Using the unnamed code with HSE06+D3(BJ), we calculate the minimum direct gap of 8 crystals that contain cadmium, one at a time, looking for a value of 2.558 eV within 0.080 eV. Each crystal structure was first relaxed with PBE, and the calculations were then performed on the relaxed structures. The mean atomic mass needs no calculation, as it is known for all candidates. It is shown in the table below.

| candidate | structure | mean atomic mass (u) |
|---|---|---|
| ScInCdO4 | R3m | 48.03 |
| CdHgTeSe | R3m | 129.89 |
| ZnCdO2 | R3m | 52.45 |
| Cd3Hg2Se2S3 | R3m | 99.25 |
| HfCd2SnO6 | R3 | 61.80 |
| CdZnS2 | R3m | 60.48 |
| ZnCdTe2 | R3m | 108.25 |
| ZnCdSe2 | R3m | 83.93 |

Previous work on crystals that contain cadmium shows that a higher mean atomic mass mostly comes with a smaller minimum direct gap, which gives us a sensible order in which to try the candidates.

The first candidate is Cd3Hg2Se2S3, whose minimum direct gap comes out at 0.623 eV. Too low. A lower mean atomic mass should help, so ScInCdO4 is next, with a mean atomic mass of 48.03 u. It gives 2.585 eV. This is the crystal we were looking for, so the search stops here.